## HfO2 (P4_2/nmc): solving for the strain along [110] under uniaxial stress at a wanted uniaxial stress

Calculations with PET-OMat-S in UPET were used to find the strain along [110] under uniaxial stress at which the uniaxial stress of HfO2 (P4_2/nmc) is 3.240 GPa, within 0.700 GPa. The setting can only take the values -1.6, -0.8, +0.8 and +1.6 %.

The initial calculation at +1.6 % gives 6.673 GPa. The value so far is too high. Since more stretching needs more tensile stress, the next setting to try is +0.8 %, which gives 3.356 GPa. The target was 3.240 GPa, and this result is within the tolerance, which ends the search.